Calculations with LDA in FLEUR MaX-R8.1 determine the biaxial strain in its plane at which the minimum direct gap of GeS (single layer) comes to 1.613 eV, within 0.020 eV. Before these calculations, each structure was relaxed with r2SCAN. Calculations are available only at -2.4, -1.2, 0, +1.2 and +2.4 %.

Starting at 0 % gives 1.669 eV. The result exceeds the target, and one run cannot show the way, so a run at -1.2 % follows. It yields 1.576 eV. No setting meets the tolerance. The target 1.613 eV lies between the results for -1.2 % and 0 %, but neither is close enough. The nearest is -1.2 %, with 1.576 eV. Linear interpolation reaches the target at about -0.7 %.